Finding the biaxial strain in the (001) plane that gives YScV2O8 (I-4) a chosen mean nearest-neighbour distance

The question is which biaxial strain in the (001) plane brings the mean nearest-neighbour distance of YScV2O8 (I-4) to 1.822 Å, within 0.001 Å. Calculations with MS-PBEl in VASP 6.6.1 answer it. The available settings are -1.5, -0.75, 0, +0.75 and +1.5 %. No others can be run.

The first run, at +1.5 %, gives 1.844 Å. So far the result is too high. Since stretching a crystal usually moves its atoms apart, the next setting is +0.75 %. It gave 1.839 Å. A straight line through the last two results points to roughly -1.80 %. The next run uses -1.5 %, the nearest setting. It yields 1.822 Å. This is close enough to 1.822 Å. The search is complete.

For reference, each run from the steps above is listed here in sequence.

\begin{tabular}{lr}
\hline
strain (\%) & mean nearest-neighbour distance (Å) \\
\hline
1.5 & 1.844 \\
0.75 & 1.839 \\
-1.5 & 1.822 \\
\hline
\end{tabular}